**Selecting from films with (11-20) faces by their ionisation energies**

Among 13 films with (11-20) faces, we look for one whose ionisation energy comes to 7.19 eV, allowing 0.10 eV. The ionisation energy is obtained with r2SCAN in the unnamed code, candidate by candidate.

As a starting point, the band gap of each candidate is taken from earlier calculations and shown in the table.

```
candidate           crystal structure   film  band gap (eV)
K2PtC2(11-20)                   P-3m1  5.1 Å           0.84
MgGeN2(11-20)                    P3m1  6.4 Å           1.46
SrCdSnH2(11-20)                  P3m1  7.1 Å           0.89
MgHgTe2(11-20)                    R3m  4.6 Å           2.29
BeCdHgSe3(11-20)                 P3m1  4.1 Å           2.35
AlGaIn3Sb5(11-20)                 R3m  9.0 Å           1.01
Ga5As2P3(11-20)                   R3m  7.9 Å           1.41
Ga2BSbAs2(11-20)                 P3m1  5.8 Å           0.25
MgZn4Te5(11-20)                   R3m  4.3 Å           2.54
GaInF6(11-20)                     R-3  7.8 Å           4.29
Al2Ga2InSb5(11-20)                R3m  8.8 Å           0.98
Zn5Te4Se(11-20)                   R3m  4.2 Å           2.88
InBPN(11-20)                     P3m1  8.4 Å           0.73
```

Within films with (11-20) faces, earlier results show the ionisation energy mostly rising as the band gap does, so that a larger band gap points to a higher ionisation energy. This guides the selection. We begin with Ga2BSbAs2(11-20), which gives 5.15 eV. With the last value too low, MgGeN2(11-20) is taken next, as its band gap (1.46 eV) is larger. The calculation yields 5.21 eV. Below the target as it is, this result calls for a crystal with a larger band gap. The choice falls on Zn5Te4Se(11-20), with 2.88 eV, which gives 5.69 eV. This is too low, so a crystal with a larger band gap comes next: GaInF6(11-20), with 4.29 eV. It gives 10.10 eV. In this case the search yields no crystal that meets the requirement. According to the calculations and the rule that directed the choice of candidates, the band gap sought lies between 2.88 eV and 4.29 eV. None of the untried crystals has a value there. The closest of the results, 5.69 eV, was obtained for Zn5Te4Se(11-20) in the course of four runs.